I search 9 single layers for an electron affinity of 4.0 eV, allowing 0.1 eV. One candidate at a time, I compute the electron affinity with PBE in GPAW. From earlier calculations, the candidates have the following band gaps.

| candidate | band gap (eV) |
|---|---|
| AlBN2 | 3.4 |
| ScFeCl6 | 0.9 |
| AsI3 | 2.2 |
| Hf4TeSe4S3 | 0.1 |
| CdSnCl4 | 3.0 |
| W3MoS8 | 1.7 |
| Bi5SbSe9 | 0.8 |
| W3Te2Se4 | 1.4 |
| In8Se5S3 | 1.5 |

Earlier results for single layers show that those with a larger band gap mostly have a smaller electron affinity. I use this to choose the next candidate.

For CdSnCl4, my first candidate, I obtain 3.8 eV.

Too low. I move to a smaller band gap and choose AsI3 (2.2 eV), which gives 4.0 eV.

That matches the target of 4.0 eV within the tolerance, so I stop here.